The search covers 13 crystals of space group Pa-3. The goal is a lattice parameter a of 5.9206 Å, within 0.0600 Å. Each candidate is calculated in turn with PBE in VASP 6.6.1. The mean atomic mass of each candidate is already known:

```
candidate  mean atomic mass (u)
BeSe2                      55.7
AgO2                       46.6
GaP2                       43.9
MgS                        28.2
BeTe2                      88.1
RuS2                       55.1
MgO2                       18.8
PtSb2                     146.2
As                         74.9
MgTe2                      93.2
PtAs2                     115.0
SiP2                       30.0
Si2P                       29.0
```

Earlier results on crystals of space group Pa-3 give a trend. Where the mean atomic mass is higher, the lattice parameter a is mostly larger. The choice of candidate follows it. The first candidate is BeTe2. Its lattice parameter a comes out at 6.5374 Å. The value is too high. So the next pick is AgO2, whose mean atomic mass is lower, at 46.6 u. It gives 5.3762 Å. A straight line through the last two results puts the target at a mean atomic mass of about 66.1 u. Of the candidates left, As is closest, at 74.9 u. It gives 6.4736 Å. By a straight line through the last two results, the target lies near a mean atomic mass of 60.6 u. BeSe2 comes closest among the rest (55.7 u) and gives 5.9398 Å. This crystal is the one sought. No further candidates need checking.